We want the volume per atom of SbSeI (Pnma) to come to 29.82 Å³, give or take 0.09 Å³, by changing the share of Se replaced by S. Each run is a calculation with PBE+D3(BJ) in VASP. Only the following settings are available for runs: 0, 25, 50, 75 and 100 %.

A first calculation at 75 % yields 29.33 Å³.

We are below the target and do not yet know in which direction the value rises, so a second run is made at 25 %. It yields 30.28 Å³.

A straight line through the last two runs reaches the target at about 49 %. The nearest available setting is 50 %, which gives 29.84 Å³.

That is within the tolerance, and the search is complete.